We look for a band gap of 5.8 eV, within 0.2 eV, among 12 crystals that contain chlorine. One crystal is calculated at a time. The method is LDA, and the program is the unnamed code.

Below is the mean atomic mass of each candidate, known before the search.

| candidate | mean atomic mass (u) |
|---|---|
| RbCl (P4/mmm) | 60.5 |
| SrCl2 (fluorite) | 52.8 |
| AlOCl (Pmmn) | 26.1 |
| Cs2InAgCl6 (Fm-3m) | 70.1 |
| NaCl (zinc blende) | 29.2 |
| BiCl3 (Pnma) | 78.8 |
| K2PtCl6 (Fm-3m) | 54.0 |
| SnClF (Pnma) | 57.7 |
| LiCl (rock salt) | 21.2 |
| Rb2TiCl6 (Fm-3m) | 47.9 |
| HC2Cl5 (Pnma) | 25.3 |
| RbCl (rock salt) | 60.5 |

Candidates are chosen with one trend in mind. In earlier results for crystals that contain chlorine, those with a higher mean atomic mass mostly show a smaller band gap. For Cs2InAgCl6, the first candidate, the band gap is 0.6 eV. The value falls short of the target. The search moves to a lower mean atomic mass. LiCl has 21.2 u and gives 6.5 eV. The last two results, joined by a straight line, suggest a mean atomic mass of about 27.0 u. AlOCl is nearest among those left, at 26.1 u. It gives 5.8 eV. This crystal meets the target. No further candidates were checked.